We search 13 point defects in crystals that contain titanium for a defect formation energy of 2.099 eV, with a tolerance of 0.200 eV, calculating one candidate at a time with rVV10 in the unnamed code.

From previous calculations we already know the maximum shift of a host atom of each candidate. These values are collected in the following table.

```json
[
  {"candidate": "HfTiGe2Te8", "crystal structure": "Cm", "defect": "Ge vacancy (next to 3 Te and 1 Ti), cell of 35 atoms", "max. shift of a host atom (Å)": 0.240},
  {"candidate": "Ti2Sn3Se4S6", "crystal structure": "P3m1", "defect": "S vacancy (site 2 of 6), cell of 44 atoms", "max. shift of a host atom (Å)": 0.419},
  {"candidate": "Hf4TiSe10", "crystal structure": "P-3m1", "defect": "Se vacancy (site 5 of 5), cell of 44 atoms", "max. shift of a host atom (Å)": 0.332},
  {"candidate": "TiNb2PtS8", "crystal structure": "P3m1", "defect": "Pt-on-S antisite (site 5 of 8), cell of 36 atoms", "max. shift of a host atom (Å)": 0.138},
  {"candidate": "Zr3TiSe3S5", "crystal structure": "P3m1", "defect": "S vacancy (site 2 of 5), cell of 35 atoms", "max. shift of a host atom (Å)": 0.345},
  {"candidate": "TiSe2", "crystal structure": "P6_3mc", "defect": "Se interstitial, cell of 25 atoms", "max. shift of a host atom (Å)": 0.305},
  {"candidate": "TiSnSeS3", "crystal structure": "P3m1", "defect": "Ti-on-Sn antisite (next to 6 S), cell of 36 atoms", "max. shift of a host atom (Å)": 0.165},
  {"candidate": "Zr3TiTe7Se", "crystal structure": "P3m1", "defect": "Zr vacancy (site 3 of 3), cell of 35 atoms", "max. shift of a host atom (Å)": 0.622},
  {"candidate": "TiWMo2Te8", "crystal structure": "Imm2", "defect": "Mo vacancy, cell of 23 atoms", "max. shift of a host atom (Å)": 0.477},
  {"candidate": "Zr2TiSe4S2", "crystal structure": "P3m1", "defect": "Zr vacancy (next to 3 S and 3 Se), cell of 35 atoms", "max. shift of a host atom (Å)": 1.102},
  {"candidate": "TiPt2SnSe8", "crystal structure": "P3m1", "defect": "Se vacancy (site 1 of 8), cell of 35 atoms", "max. shift of a host atom (Å)": 0.418},
  {"candidate": "TiMoSe2S2", "crystal structure": "P3m1", "defect": "Se-on-S antisite (next to 3 Mo), cell of 24 atoms", "max. shift of a host atom (Å)": 0.041},
  {"candidate": "TiMnSe3", "crystal structure": "Cm", "defect": "Ti vacancy, cell of 29 atoms", "max. shift of a host atom (Å)": 0.681}
]
```

Among point defects in crystals that contain titanium, a larger maximum shift of a host atom has mostly gone with a higher defect formation energy in earlier results. This helps us decide which candidate to try.

1. The first candidate is the Se vacancy in Hf4TiSe10, whose defect formation energy comes out at 3.446 eV.
2. This is too high, so the next candidate should have a smaller maximum shift of a host atom: the Pt-on-S antisite in TiNb2PtS8, with 0.138 Å. It gives 2.140 eV.

That matches the target of 2.099 eV within the tolerance, and the search is complete after two runs.